# Finding the biaxial strain in the (0001) plane that gives GaAlAs2 (P3m1) a wanted band gap

The task: find the biaxial strain in the (0001) plane at which GaAlAs2 (P3m1) has a band gap of 1.601 eV, to within 0.030 eV. Each run is an LAK calculation in VASP. Only the settings 0, +1.2, +2.4 and +3.6 % are available for runs.

The search begins at +3.6 %, which gives 1.101 eV. The first result, taken at an end of the range, was too low. That leaves settings on one side only, so we go on with +2.4 %, which yields 1.282 eV. From the last two runs, a linear estimate puts the target at about +0.3 %. At 0 %, the nearest available setting, the result is 1.606 eV. This meets the target within the tolerance, and the search ends.